The question is at which biaxial strain in the (001) plane the mean nearest-neighbour distance of MgZn2CdTe4 (Cm) reaches 2.680 Å, within 0.001 Å. Calculations with PET-OMAD-S in UPET are used to answer it. Calculations are available only at -1.5, -0.75, 0, +0.75 and +1.5 %.

Starting at 0 %, the calculation returns 2.674 Å.

The value so far is too low. It is known that stretching a crystal usually moves its atoms apart. The next run therefore uses +1.5 %, which gives 2.685 Å.

A straight line through the last two runs reaches the target at about +0.82 %. The nearest available setting is +0.75 %, which gives 2.680 Å.

The target is reached at +0.75 %, where the value is 2.680 Å. Altogether three runs were made.